This section asks which strain along [001] under uniaxial stress gives Ba2TaBiO6 (C2/m) a minimum direct gap of 3.677 eV, within 0.002 eV, and answers it with evGW0@PBEsol calculations in VASP. Relaxation of the crystal structures had been done with HSE06 before the present calculations. Calculations can be done at -0.75, 0, +0.75 and +1.5 % and at no other setting.

A first calculation at +0.75 % yields 3.607 eV.

The result falls short of the target, and a single run gives no direction. A second run at 0 % yields 3.677 eV.

With this value the target of 3.677 eV is met, and no further run is needed.